Search for a target maximum atomic spin moment in a set of crystals that contain strontium

This brief records a search among 14 crystals that contain strontium for a maximum atomic spin moment of 0.6 μB (tolerance 0.1 μB). Each candidate is calculated in turn with CP2K at the PBE level. All calculations start from geometries previously relaxed with PBEsol. For each candidate, the density of states near the Fermi level has already been calculated. These values are as follows.

```json
[
  {"candidate": "Sr2TiReO6", "structure": "Fm-3m", "DOS within 0.2 eV of the Fermi level (states/eV per atom)": 0.41},
  {"candidate": "Sr2TaFeO6", "structure": "P4/mmm", "DOS within 0.2 eV of the Fermi level (states/eV per atom)": 0.25},
  {"candidate": "Sr2VFeO6", "structure": "P4/mmm", "DOS within 0.2 eV of the Fermi level (states/eV per atom)": 0.25},
  {"candidate": "SrFeTeO", "structure": "Cmcm", "DOS within 0.2 eV of the Fermi level (states/eV per atom)": 0.47},
  {"candidate": "BaSrRu2O6", "structure": "P4/mmm", "DOS within 0.2 eV of the Fermi level (states/eV per atom)": 1.03},
  {"candidate": "SrRu2PbO6", "structure": "Fm-3m", "DOS within 0.2 eV of the Fermi level (states/eV per atom)": 1.07},
  {"candidate": "Sr2CuSbO6", "structure": "Fm-3m", "DOS within 0.2 eV of the Fermi level (states/eV per atom)": 0.19},
  {"candidate": "SrCaRuSnO6", "structure": "P4mm", "DOS within 0.2 eV of the Fermi level (states/eV per atom)": 0.44},
  {"candidate": "SrRu2SnO6", "structure": "Fm-3m", "DOS within 0.2 eV of the Fermi level (states/eV per atom)": 1.07},
  {"candidate": "Sr2VSnS6", "structure": "P-3m1", "DOS within 0.2 eV of the Fermi level (states/eV per atom)": 0.33},
  {"candidate": "SrZrFe2O6", "structure": "R32", "DOS within 0.2 eV of the Fermi level (states/eV per atom)": 0.45},
  {"candidate": "BaSrMn2O5", "structure": "Pmmm", "DOS within 0.2 eV of the Fermi level (states/eV per atom)": 0.14},
  {"candidate": "SrRu2PbO6", "structure": "I-42m", "DOS within 0.2 eV of the Fermi level (states/eV per atom)": 1.08},
  {"candidate": "Sr2ZrVO6", "structure": "P4/mmm", "DOS within 0.2 eV of the Fermi level (states/eV per atom)": 0.29}
]
```

For crystals that contain strontium, previous results indicate that the maximum atomic spin moment is mostly smaller where the density of states near the Fermi level is higher. The choice of candidates is guided accordingly.

1. The search starts with BaSrMn2O5, and the result is 3.4 μB.
2. The last value being too high, BaSrRu2O6 follows, with a higher density of states near the Fermi level of 1.03 states/eV per atom. It returns 0.0 μB.
3. Being too low, the last result points to a lower density of states near the Fermi level. SrFeTeO, with 0.47 states/eV per atom, is calculated next and gives 3.0 μB.

The search ends without a match. Based on the results so far and the rule guiding the search, the wanted crystal should have a density of states near the Fermi level between 0.47 states/eV per atom and 1.03 states/eV per atom, yet none of the untried candidates falls in that range. The closest result was that of BaSrRu2O6, at 0.0 μB.